Screening crystals that contain lithium for a target volume per atom

The goal was to identify which of 14 crystals that contain lithium has a volume per atom of 9.50 Å³ to within 0.50 Å³. For this purpose, the volume per atom was calculated with LDA in the unnamed code, one candidate after another.

As a guide to the search, the table below lists the mean atomic mass of each candidate, which is already known.

| candidate | mean atomic mass (u) |
|---|---|
| Li2TaNbO6 (C2) | 38.4 |
| Li3PS4 (I-42m) | 22.5 |
| LiAg (P4/mmm) | 57.4 |
| LiAuSb (P4_2/mmc) | 108.6 |
| LiFeSeS (P3m1) | 43.5 |
| Li2SiO3 (Cmc2_1) | 15.0 |
| LiFeTeS (P3m1) | 55.6 |
| Li4Fe4Te3SeS4 (P3m1) | 52.6 |
| LiAlTe2 (Amm2) | 72.3 |
| LiNO3 (R-3c) | 13.8 |
| LiGaSeS (P3m1) | 46.9 |
| LiAuSb (P4/nmm) | 108.6 |
| LiAg7 (Fm-3m) | 95.3 |
| LiAuSb (half-Heusler) | 108.6 |

Since earlier results for crystals that contain lithium show that a larger volume per atom is mostly found where the mean atomic mass is higher, the search was directed accordingly.

1. The search started with Li4Fe4Te3SeS4, whose volume per atom comes out as 18.13 Å³.
2. The value exceeds the target, and we therefore selected LiNO3, whose mean atomic mass of 13.8 u is lower. Its calculation gives 8.71 Å³.
3. A straight line through the last two results puts the target at a mean atomic mass of about 17.1 u. Of the candidates left, Li2SiO3 comes nearest, with 15.0 u. It gives 9.35 Å³.

This crystal is therefore the one sought, and the search ended after three runs.